I wanted to find which of 14 crystals of four elements has a minimum direct gap of 1.849 eV, within 0.080 eV, calculating the minimum direct gap for one candidate at a time with WC in Quantum ESPRESSO. The geometries come from a prior relaxation with LDA.

I list the candidates with their mean atomic mass, which was available before the search.

| candidate | structure | mean atomic mass (u) |
|---|---|---|
| Cs2Zn3TeN2 | P6/mmm | 77.2 |
| Y2BrNF2 | P-6m2 | 51.6 |
| Mg3Cd4HgSe8 | Pm | 84.7 |
| BaSrTi2O6 | Fm-3m | 41.7 |
| BaTi2PbO6 | Fm-3m | 53.6 |
| La2BrNF2 | P-6m2 | 68.3 |
| La2ScAlO6 | P4/mmm | 44.6 |
| Hf2TiSiO8 | I-4m2 | 46.7 |
| Sr2HfTiO6 | Amm2 | 49.8 |
| Ga2Cd3SiO8 | Cm | 45.2 |
| AlGa3SbP3 | Pmm2 | 56.4 |
| AlGa3SbAs3 | Pmm2 | 72.8 |
| BaCaTi2O6 | Fm-3m | 36.9 |
| Ba2ZrTiO6 | P4/mmm | 51.0 |

To choose among the candidates, I rely on earlier results for crystals of four elements, which show that those with a higher mean atomic mass mostly have a smaller minimum direct gap. I started with Ga2Cd3SiO8 and obtained 0.764 eV. To bring the value up, I picked BaCaTi2O6, with a lower mean atomic mass (36.9 u), and got 1.937 eV. The two latest results, joined by a straight line, point to a mean atomic mass of roughly 37.5 u. I chose BaSrTi2O6, whose mean atomic mass of 41.7 u is closest, and got 1.921 eV. This is the crystal the search was meant to find, and no further candidates need checking.